Density of CoPt (P4/mmm) as a function of pressure

Calculations with MEAM in LAMMPS determine the pressure at which the density of CoPt (P4/mmm) comes to 15.828 g/cm³, within 0.020 g/cm³. Runs are available only at 0, 1.5, 3, 4.5 and 6 GPa.

Starting at 0 GPa gives a value of 15.619 g/cm³. So far the value was too low. The next setting, 1.5 GPa, lies on the side indicated by the fact that pressure raises the density. Its result was 15.723 g/cm³. A straight line through the last two runs reaches the target at about 3.0 GPa. The nearest available setting, 3 GPa, gives 15.825 g/cm³. This meets the target of 15.828 g/cm³ within the tolerance, and the search stops after three runs.